This section asks which pressure gives La3Ag (P6_3/mmc) a density of 7.729 g/cm³, within 0.020 g/cm³. Each run is a PBEsol calculation in VASP. Runs can be carried out at 0, 1, 2 and 3 GPa but not in between or beyond these settings.

At 2 GPa, the starting point, the result is 7.883 g/cm³.

So far the value is too high. Since pressure raises the density, the next run moves to the side that this points to, with 0 GPa, and gives 7.554 g/cm³.

From a linear estimate based on the last two runs, the target lies at about 1.1 GPa. Running at 1 GPa, the nearest available setting, yields 7.723 g/cm³.

This is close enough to the target of 7.729 g/cm³, within the tolerance, and the search ends after three runs.